# NbB2 (P6/mmm): setting the bulk modulus by share of Nb replaced by Mo

At which share of Nb replaced by Mo does the bulk modulus of NbB2 (P6/mmm) reach 320.7 GPa, within 0.9 GPa? We answer this with PBEsol calculations in VASP 6.6.1. Settings available for runs: 0, 33.3, 66.7 and 100 %. Intermediate values are not covered.

The first run, at 0 %, gives 302.8 GPa. 66.7 % is tried next and gives 307.9 GPa. It was the only direction left, because the first run used an extreme setting and its value was too low.

This moves toward the target without reaching it. Going on to 100 % gives 321.1 GPa. This matches the target of 320.7 GPa within tolerance. The search stops after three runs.